Our search covers 12 crystals of space group Pmmm that contain arsenic. The target is a density of 6.5 g/cm³ with a tolerance of 0.1 g/cm³. Each step is one calculation with PBE in the unnamed plane-wave code.

The table below gives the mean atomic mass of each candidate, which is known in advance.

```json
[
  {"candidate": "AsHF", "mean atomic mass (u)": 31.6},
  {"candidate": "Lu3Pb3As2", "mean atomic mass (u)": 162.0},
  {"candidate": "TiAs3Te", "mean atomic mass (u)": 80.0},
  {"candidate": "AsTe2", "mean atomic mass (u)": 110.0},
  {"candidate": "In3SbAs2", "mean atomic mass (u)": 102.7},
  {"candidate": "MgGa3As3", "mean atomic mass (u)": 65.5},
  {"candidate": "As", "mean atomic mass (u)": 74.9},
  {"candidate": "Si3As2", "mean atomic mass (u)": 46.8},
  {"candidate": "GaAs", "mean atomic mass (u)": 72.3},
  {"candidate": "BAs2", "mean atomic mass (u)": 53.6},
  {"candidate": "As2CO3", "mean atomic mass (u)": 35.0},
  {"candidate": "BAs", "mean atomic mass (u)": 42.9}
]
```

For crystals of space group Pmmm that contain arsenic, earlier results suggest a pattern. Where the mean atomic mass is higher, the density is mostly higher as well. We let this guide the search.

The search opens with MgGa3As3, whose density turns out to be 4.6 g/cm³. We are below the target, so the next crystal should have a higher mean atomic mass. In3SbAs2 fits, with 102.7 u, and gives 6.5 g/cm³. We are now within the tolerance, so this is the crystal the search was meant to find.